The aim is to find the pressure at which the density of TiCu2PbO4 (I-4m2) reaches 7.58 g/cm³, within 0.05 g/cm³. This is determined by calculations with PBE in GPAW. Calculations can be carried out only at the following settings: 0, 5, 10 and 20 GPa.

A first calculation at 0 GPa gives a value of 7.01 g/cm³. At this stage the result was too low. It is known that pressure raises the density. Accordingly, the search moved to 10 GPa, where the calculated value was 7.56 g/cm³. This satisfies the tolerance. In total the search comprised two runs.